Finding a crystal with a set density among crystals of space group R3m that contain selenium

Task: among 10 crystals of space group R3m that contain selenium, find one with a density of 5.635 g/cm³ ± 0.050 g/cm³. Each candidate is calculated separately with PBE in VASP. Already available for every candidate is its mean atomic mass:

```
candidate	mean atomic mass (u)
Mg3Cd4Se5S2	70.1
Sn4Se7S	88.3
ZnCd4Se5	91.0
CaMgTeSe	67.7
InCuSe2	84.1
MgGeSeS	52.0
MgHgTeSe	107.9
NaLaTeSe	92.1
Mg4Se3S	45.8
MnZnSe2	69.6
```

Earlier results for crystals of space group R3m that contain selenium show that those with a higher mean atomic mass mostly have a higher density. This guides the choice of candidates.

Starting with Mg3Cd4Se5S2, the density comes out at 4.242 g/cm³. The result is below the target. We move to a higher mean atomic mass and take MgHgTeSe (107.9 u), which gives 5.616 g/cm³. That is the crystal sought. Search complete after two runs.